Which of 11 crystals that contain yttrium has a minimum direct gap of 4.21 eV, to within 0.10 eV? The minimum direct gap is calculated for one candidate after another with PBE in VASP.

Each candidate's formation energy, taken from earlier calculations, appears in the following table.

```
candidate          formation energy (eV/atom)
LiYHf2O6 (P4/mmm)                       -3.12
YGa2BiO6 (R3)                           -2.07
Y2Mg3P4 (P-43m)                         -0.79
LuY2ScO6 (P3m1)                         -3.51
LiYTeSe (P3m1)                          -1.49
YAl2GaN4 (I4/mmm)                       -0.77
LaYSc2O6 (P4/mmm)                       -3.21
Ba2YNbO6 (P4/mmm)                       -3.02
Rb2YAuCl6 (Fm-3m)                       -1.71
YNbCd2O6 (Cc)                           -2.21
LaLu2YO6 (R32)                          -3.51
```

For crystals that contain yttrium, earlier results indicate that minimum direct gap mostly falls where formation energy is higher. The search uses this to pick candidates.

Starting with LaYSc2O6, the calculation gives 2.56 eV. Since the result is too low, LuY2ScO6 is chosen next for its lower formation energy of -3.51 eV/atom, and it gives 4.16 eV. That matches 4.21 eV closely enough, so the search stops after two runs.